## Matching a set shear modulus within a group of crystals of four elements

This search covers 13 crystals of four elements. The goal is a shear modulus of 24 GPa, within 2 GPa. Candidates are calculated one at a time with SevenNet-l3i5 in SevenNet. Previous calculations provide the mean nearest-neighbour distance for all candidates. They are listed in the following table.

```
candidate          mean nearest-neighbour distance (Å)
ScCu2IN2 (I-4m2)                                2.1744
Mg3Pb3Se2S4 (Cm)                                2.7374
Sc2AsPO8 (I-4m2)                                1.7266
Li4ZrTiO6 (C2)                                  2.0313
Li2VSeS (Cmm2)                                  2.4458
Be2Si2As3P (Pm)                                 2.2667
HfGe2SnO8 (I-4)                                 1.8512
Y2ScBN4 (I4/mmm)                                2.0254
Al3In2CuO8 (Cm)                                 1.9014
LuY5Ta2O14 (C2/m)                               2.1032
MnCoNi3Pd3 (Pmm2)                               2.5615
TiCoSi3Ge (C2)                                  2.5038
Gd8SeS3O8 (P-3m1)                               2.4325
```

We know something about crystals of four elements from earlier results. When their mean nearest-neighbour distance rises, their shear modulus mostly falls. So a candidate with a larger mean nearest-neighbour distance likely has a lower shear modulus. We begin with Al3In2CuO8, which gives 52 GPa. The result is above the target. The next candidate should have a larger mean nearest-neighbour distance. We take Be2Si2As3P, whose mean nearest-neighbour distance is 2.2667 Å. It gives 38 GPa. A straight line through the last two results puts the target at a mean nearest-neighbour distance of about 2.6320 Å. Of the remaining candidates, MnCoNi3Pd3 comes nearest, with 2.5615 Å. It gives 69 GPa. Here the rule of thumb does not hold. The result for MnCoNi3Pd3 went the wrong way. The mean nearest-neighbour distance is not the only thing that counts. We try further candidates. We are above the target. Next is Mg3Pb3Se2S4, with a larger mean nearest-neighbour distance of 2.7374 Å. Its result is 24 GPa. The result is close enough to the target. This crystal is the answer.